Crystals of space group P2_1/c: selection by minimum direct gap

The minimum direct gap of 8 crystals of space group P2_1/c is calculated one by one with PBE+D3(BJ) (VASP 6.6.1) until one reaches 2.18 eV within 0.08 eV. Input structures: relaxed with PBE. Known mean atomic mass for all candidates:

| candidate | mean atomic mass (u) |
|---|---|
| CsBi | 170.94 |
| GeSnO4 | 42.56 |
| RbPH2O4 | 22.81 |
| SiGeO4 | 27.45 |
| K3GaTe3 | 81.40 |
| BaGa2As2 | 85.32 |
| K3GaS3 | 40.46 |
| K3GaSe3 | 60.56 |

Among crystals of space group P2_1/c, those with a higher mean atomic mass have mostly had a smaller minimum direct gap in earlier results, so the search uses mean atomic mass as a guide.

Began with BaGa2As2, which gives 1.27 eV. Below target, so lower mean atomic mass next: K3GaSe3, mean atomic mass 60.56 u, gives 2.18 eV. This crystal fits. No further candidates checked.